At which pressure does the minimum optical phonon frequency of Sb (R-3m) reach 84 cm⁻¹, within 1 cm⁻¹? Runs with PBEsol in VASP 6.6.1 answer this. The available settings are 0, 0.5, 1 and 2 GPa. No other setting can be run.

The search begins at 0 GPa, with a result of 89 cm⁻¹.

The first run used the setting at one end of the range, and its result was too high. Only settings on one side remain, so the next run used 0.5 GPa, which gave 85 cm⁻¹. Since the result is within the tolerance, the search ends.